A target density among crystals that contain selenium

Here the target is a density of 5.439 g/cm³, within 0.090 g/cm³. There are 10 crystals that contain selenium to choose from. We work through them one at a time with PBE in the unnamed plane-wave code. The mean atomic mass of each candidate is known in advance. Here it is.

```
candidate           mean atomic mass (u)
Ge2Pb2TeSe3 (Cm)                  115.52
BeCd2Se2S (I-4m2)                  70.64
Hg2SnSe4 (I-4)                    119.40
Be3HgSeS3 (P3m1)                   50.35
ZnSe (zinc blende)                 72.18
Ba2H3Se6N (P-62m)                  63.79
Ge4TeSe3 (R3m)                     81.88
ZnCd5SeS5 (P3m1)                   72.23
Ba3SiSe (P3m1)                    103.81
Sn4Se3S5 (R3m)                     72.67
```

Among crystals that contain selenium, a higher mean atomic mass mostly goes with a higher density. We use this to choose the next candidate.

We begin with Ge2Pb2TeSe3. It gives 6.475 g/cm³.

The result is above the target. We move to Ge4TeSe3, with a lower mean atomic mass of 81.88 u. Its result is 5.417 g/cm³.

This is the crystal we were looking for.